r2SCAN+D4 calculations in the unnamed code, done one candidate at a time, are used to find which of 10 crystals that contain phosphorus has a maximum zone-centre phonon frequency without LO shift within 20.00 cm⁻¹ of 820.97 cm⁻¹.

The following table collects the volume per atom of the candidates, as obtained in earlier calculations.

| candidate | volume per atom (Å³) |
|---|---|
| Al4GaAsP4 (R3m) | 20.7 |
| InP (wurtzite) | 25.5 |
| In3AsP2 (I-4m2) | 26.4 |
| Ga2AsP (P3m1) | 21.2 |
| Al3BP4 (P-43m) | 18.0 |
| AgBiPI (R3m) | 26.8 |
| Al2AsP (P3m1) | 21.5 |
| AlGa3As2P2 (Cm) | 21.3 |
| SiBPN4 (R3) | 11.7 |
| In2AsP (R3m) | 26.8 |

The choice is guided by earlier results for crystals that contain phosphorus, in which a larger volume per atom mostly goes with a lower maximum zone-centre phonon frequency without LO shift.

The search begins with AlGa3As2P2, for which the maximum zone-centre phonon frequency without LO shift is 438.60 cm⁻¹.

This is too low, so we move to a crystal with a smaller volume per atom: Al3BP4, with 18.0 Å³. It gives 578.29 cm⁻¹.

A linear estimate from the last two results places the target near a volume per atom of 12.3 Å³. The nearest remaining candidate is SiBPN4 (11.7 Å³), which yields 1402.76 cm⁻¹.

After three runs, we stop the search without having found the crystal we were looking for. The rule we followed, together with the values obtained so far, places the wanted volume per atom between 11.7 Å³ and 18.0 Å³. No candidate left on the list lies in that interval. The nearest value we obtained was 578.29 cm⁻¹, for Al3BP4.